## Which biaxial strain in the (100) plane gives Sb2O5 (P2_1/c) the effective hole mass we want

For Sb2O5 (P2_1/c), I searched for the biaxial strain in the (100) plane that gives an effective hole mass of 1.162 mₑ, within 0.001 mₑ. The runs used r2SCAN in VASP. The runs are limited to -1.6, -0.8, 0, +0.8 and +1.6 %.

I started at 0 %. That gives 1.199 mₑ. That lies above the target. A second run at +1.6 % was needed to find the direction. It gives 1.162 mₑ. That is within the tolerance, so the search stops here.